We want the thickness of a film with (111) faces at which the minimum direct gap of SrF2 (fluorite) reaches 6.37 eV, within 0.01 eV, and we find it with PBE calculations in VASP 6.6.1. The settings we can actually compute are 6.8, 10.1, 13.5 and 16.9 Å, and that is the full list.

At 16.9 Å, our first calculation gives 6.42 eV. Starting at an end of the range, we get a value that is too high. That leaves one direction to search in. 10.1 Å comes next and gives 6.37 eV. That falls inside the tolerance around the target, and we are done after two runs.